In this exercise, the elastic constant C11 of 11 crystals that contain tin is calculated one candidate at a time, using MACE-MPA-0 in MACE 0.3.16, until one comes within 10 GPa of 102 GPa.

The table below lists the volume per atom of every candidate, taken from earlier calculations.

| candidate | structure | volume per atom (Å³) |
|---|---|---|
| CuPdSn2 | P3m1 | 20.1 |
| Sc2Sn2O7 | Fd-3m | 12.1 |
| LiZnSn2 | P-3m1 | 22.1 |
| BaCaSn2O6 | P4/mmm | 14.0 |
| ZnSn2PbO6 | R3 | 13.1 |
| SnSO | P2_13 | 16.0 |
| Ni4Ag2Au3Sn3 | P-3m1 | 16.4 |
| Zr3Sn3N8 | R3 | 16.0 |
| CaTi2SnO6 | Fm-3m | 12.1 |
| Si4SnC5 | R3m | 11.6 |
| Cu3Ag3Sn2 | P-6m2 | 17.1 |

In earlier results for crystals that contain tin, crystals with a larger volume per atom have usually had a lower elastic constant C11. The search makes use of this trend.

1. For Ni4Ag2Au3Sn3, the first candidate, the calculated elastic constant C11 is 178 GPa.
2. Too high. A larger volume per atom should help, so Cu3Ag3Sn2 is next, with a volume per atom of 17.1 Å³. It gives 97 GPa.

That matches the target of 102 GPa within the tolerance, and the search is complete after two runs.